Which of the indium-doped crystals has the wanted substitution energy

Which of 16 indium-doped crystals has a substitution energy of 5.13 eV, within 0.20 eV? To find out, I calculated the substitution energy for one candidate at a time. I used PBEsol in VASP. For each candidate, the change in volume per atom is already known from earlier work. The table shows these values.

```
candidate   crystal structure                      defect  change in volume (%)
Li3Mg3Ag2                Amm2  In-doped, cell of 32 atoms                  0.65
AlGaAsP                   R3m  In-doped, cell of 28 atoms                  1.53
ZrHfS4                 P2_1/m  In-doped, cell of 24 atoms                  1.14
LiCd5O3F5                 R3m  In-doped, cell of 28 atoms                 -0.71
Mg5ZnO6                  C2/m  In-doped, cell of 24 atoms                  5.61
Si3Pb                   P-4m2  In-doped, cell of 32 atoms                 -0.47
Ti2AlN               P6_3/mmc  In-doped, cell of 32 atoms                  1.09
NaSnN                  P6_3mc  In-doped, cell of 24 atoms                  0.89
TaSiC2                   P3m1  In-doped, cell of 48 atoms                  0.54
ZnBeSi2As4                I-4  In-doped, cell of 32 atoms                  1.40
HfNbO4                  P-4m2  In-doped, cell of 24 atoms                  3.71
CdSnSb2                   R3m  In-doped, cell of 28 atoms                  0.55
Si3Ge3SnC                Pmm2  In-doped, cell of 32 atoms                 -1.13
MgGa2O4                  Imma  In-doped, cell of 28 atoms                  2.78
CdAuSn2                 P-3m1  In-doped, cell of 36 atoms                  0.61
Ga6Sb5As                 Pmm2  In-doped, cell of 24 atoms                  1.71
```

Earlier results for indium-doped crystals show a trend. Those with a larger change in volume per atom mostly have a higher substitution energy. We use this to guide the choice.

1. The search begins with In-doped TaSiC2. Its substitution energy is 1.06 eV.
2. This is too low. The next choice is In-doped HfNbO4, which has a larger change in volume per atom of 3.71 %. Its result is 0.54 eV.
3. The result for In-doped HfNbO4 is further from the target than before. The rule of thumb predicted the opposite. So the change in volume per atom does not explain everything. The search continues from here. Since the value is too low, the search moves to a larger change in volume per atom. The next candidate is In-doped Mg5ZnO6, with 5.61 %. It gives 5.13 eV.

This crystal meets the target. No further candidates need to be checked.